We searched 13 crystals of two elements for one with a minimum direct gap of 5.5 eV, within 0.2 eV, calculating the minimum direct gap of each candidate in turn with WC in Quantum ESPRESSO. The calculations started from crystal structures that had been relaxed with PBE. The known mean atomic mass of each candidate is given below.

\begin{tabular}{lrr}
\hline
candidate & structure & mean atomic mass (u) \\
\hline
Cs2Pt & P6\_3/mmc & 153.6 \\
BP & zinc blende & 20.9 \\
SiO2 & C222\_1 & 20.0 \\
Si3N4 & I-43d & 20.0 \\
Ga2S3 & Cc & 47.1 \\
SnO2 & rutile & 50.2 \\
GaN & zinc blende & 41.9 \\
Si3N4 & Fd-3m & 20.0 \\
RuAs2 & Pnnm & 83.6 \\
RuSi & P2\_13 & 64.6 \\
In2S3 & Cc & 65.2 \\
CaF2 & fluorite & 26.0 \\
ZnO & wurtzite & 40.7 \\
\hline
\end{tabular}

Among crystals of two elements, earlier results indicated that the minimum direct gap was mostly smaller where the mean atomic mass was higher. The search was guided by this.

The search began with BP. Its minimum direct gap was calculated as 3.4 eV. With the result too low, we chose SiO2, whose mean atomic mass of 20.0 u was lower. Its calculation gave 5.6 eV. With this result close enough to 5.5 eV, the search among the crystals was complete.